**Finding the strain along [001] under uniaxial stress that gives WO3 (Cmcm) the wanted mean nearest-neighbour distance**

This search looks for the strain along [001] under uniaxial stress at which the mean nearest-neighbour distance of WO3 (Cmcm) equals 1.8938 Å, with a tolerance of 0.0020 Å. The calculations are done with MACE-MPA-0 in MACE 0.3.16. Runs can be performed at 0, +1.2, +2.4 and +3.6 % and at no other settings.

At 0 %, the starting point, the result is 1.8794 Å. The current result is too low, and stretching a crystal usually moves its atoms apart. This points to +2.4 % as the next setting. The run there gives 1.9090 Å. A straight line through the last two runs reaches the target at about +1.2 %. The nearest available setting is +1.2 %, which gives 1.8939 Å. The search ends here, after three runs. The result is within the tolerance.